The aim is to find the biaxial strain in the (0001) plane at which Zn2SeS (P3m1) has a mean nearest-neighbour distance of 2.367 Å, to within 0.002 Å. Calculations use Stillinger-Weber in LAMMPS. Calculations can be done at -2.4, -1.2, 0, +1.2 and +2.4 % only, which sets the resolution of the answer.

The search begins at -1.2 %, which gives 2.375 Å. The value so far is too high. Since stretching a crystal usually moves its atoms apart, the next run moves to -2.4 %. It gives 2.367 Å. This is within the tolerance, so the search stops here.